Search over biaxial strain in its plane for a target minimum direct gap of InSe (single layer)

At which biaxial strain in its plane does the minimum direct gap of InSe (single layer) come to 2.162 eV, to within 0.050 eV? Calculations with GLLB-SC in GPAW are used to find out. The calculations were performed on structures previously relaxed with PBE. Settings other than -2, -1, 0, +1 and +2 % cannot be run.

A first calculation at 0 % yields 2.528 eV.

As the value is too high and one run gives no direction, a second calculation is performed at +1 %, with the result 2.298 eV.

A straight line through the last two points meets the target at about +1.6 %, so the next run is at +2 %, the nearest available setting. It gives 2.071 eV.

Settings +1 % and +2 % are adjacent among those available, and the target of 2.162 eV lies between their results. Neither result is within the tolerance. The closest is that of +2 %, at 2.071 eV. Linear interpolation between the two results reaches 2.162 eV at about +1.6 %.

A complete list of the runs, in order of execution, follows.

| strain (%) | minimum direct gap (eV) |
|---|---|
| 0 | 2.528 |
| 1 | 2.298 |
| 2 | 2.071 |